This search covers 12 films that contain phosphorus. It looks for an electron affinity of 3.0 eV, within 0.1 eV. Each run is an r2SCAN calculation in VASP for a single candidate. The geometries come from a prior relaxation with PBEsol.

For each candidate, the band gap was calculated earlier. The table below collects these values.

\begin{tabular}{lrrr}
\hline
candidate & crystal structure & film & band gap (eV) \\
\hline
In2SbP(110) & – & 9 Å, P at the surface & 0.758 \\
Ba2CuP2O8(001) & – & 13 Å, O at the surface & 1.357 \\
Na3PTeS3(001) & – & 14 Å, Te at the surface & 1.997 \\
AlIn2P3(11-20) & P3m1 & 8.1 Å & 1.687 \\
RbTiPBr2(11-20) & P-6m2 & 6.3 Å & 1.555 \\
Al3As2P(100) & I-4m2 & 4.0 Å & 2.265 \\
LiCrPBr(11-20) & P3m1 & 7.0 Å & 0.395 \\
Ga2In3AsP4(010) & Imm2 & 6.1 Å & 0.300 \\
Al2GaIn3As3P3(010) & Cm & 18.4 Å & 1.367 \\
Al2PN(11-20) & R3m & 3.4 Å & 3.143 \\
AlGa4P5(11-20) & R3m & 7.7 Å & 1.490 \\
Al2AsP(11-20) & R3m & 5.9 Å & 0.538 \\
\hline
\end{tabular}

Earlier results cover films that contain phosphorus. Within this group, the electron affinity is mostly smaller when the band gap is larger. This trend guides the next choice. Ba2CuP2O8(001) is calculated first. It gives 4.2 eV. The value lies above the target. So the next candidate should have a larger band gap. Al2PN(11-20) is chosen, at 3.143 eV. Its result is 3.0 eV. This is the crystal looked for. The search concludes.